Here the search is over 12 films that contain selenium for an ionisation energy of 6.266 eV, allowing 0.040 eV. The calculations are done one at a time with PBE in GPAW 26.7.0. The atomic positions and cell shapes were taken from a prior PBEsol relaxation.

Here is the band gap for each candidate, taken from earlier calculations:

\begin{tabular}{lrrr}
\hline
candidate & crystal structure & film & band gap (eV) \\
\hline
Al5InSeC3S2(10-10) & – & 10 Å, In at the surface & 0.91 \\
Mg2Zn2Se3O(11-20) & – & 8 Å, O at the surface & 2.26 \\
ZnCdTeSe(11-20) & P3m1 & 8.6 Å & 1.80 \\
Hg2TeSe(110) & Pmc2\_1 & 7.7 Å & 0.70 \\
GaCuSe2(110) & I-42d & 13.8 Å & 0.89 \\
InCuSe2(110) & I-42d & 4.1 Å & 1.41 \\
Ag2Se(100) & Cmcm & 9.2 Å & 1.36 \\
ZnCdSe2(11-20) & R3m & 6.2 Å & 1.69 \\
BeCdSeS(11-20) & R3m & 3.9 Å & 2.82 \\
Hg2SeS(010) & Cm & 10.6 Å & 0.75 \\
NaBiSeS(11-20) & R3m & 6.1 Å & 0.72 \\
Mg4TeSeS2(11-20) & P3m1 & 10.5 Å & 2.29 \\
\hline
\end{tabular}

For films that contain selenium, earlier results show that those with a larger band gap mostly have a higher ionisation energy. That helps decide which candidate to try next.

I started with Mg4TeSeS2(11-20), whose ionisation energy comes out as 5.654 eV. That falls short, so the next candidate is BeCdSeS(11-20), with a larger band gap of 2.82 eV. Its result is 6.251 eV. This crystal matches the target within tolerance, which ends the search.